We search 12 oxygen-doped crystals that contain nitrogen for a change in volume per atom of 0.34 %, within 0.06 %, calculating one candidate at a time with r2SCAN in VASP. The following table gives the distance to the site's neighbours of every candidate, as found in earlier calculations.

| candidate | crystal structure | defect | mean distance to neighbours (Å) |
|---|---|---|---|
| Ba3NaN | P6_3/mmc | O-doped, cell of 30 atoms | 2.7477 |
| Ti2CN | R-3m | O-doped, cell of 28 atoms | 2.2081 |
| InAlN2 | R3m | O-doped, cell of 28 atoms | 2.0890 |
| ScAlInN3 | P-3m1 | O-doped, cell of 48 atoms | 2.3218 |
| GaAl3N4 | Pm | O-doped, cell of 32 atoms | 1.9798 |
| YN | rock salt | O-doped, cell of 32 atoms | 2.4797 |
| Zr2HfCN2 | P3m1 | O-doped, cell of 24 atoms | 2.3779 |
| AlGa5P3N3 | P3m1 | O-doped, cell of 48 atoms | 2.1506 |
| Zr6CN5 | P2/m | O-doped, cell of 24 atoms | 2.3637 |
| Al3Ga3PN5 | P3m1 | O-doped, cell of 36 atoms | 2.0343 |
| ZrBN2Cl | I-4m2 | O-doped, cell of 25 atoms | 1.3012 |
| Zr2Hf3N5 | R-3m | O-doped, cell of 30 atoms | 2.3504 |

To decide which candidate to try, we rely on earlier results for oxygen-doped crystals that contain nitrogen, in which those with a larger distance to the site's neighbours mostly have a smaller change in volume per atom.

We start with O-doped YN and obtain a change in volume per atom of −0.52 %.

The value is too low. A smaller distance to the site's neighbours should help, so we take O-doped GaAl3N4, whose distance to the site's neighbours is 1.9798 Å, and obtain 0.60 %.

The linear estimate from the last two results is a distance to the site's neighbours of roughly 2.0958 Å. Among those left, O-doped InAlN2, at 2.0890 Å, is nearest, and its calculation gives 0.35 %.

The search is thus finished after three runs, since this crystal is the one we set out to find.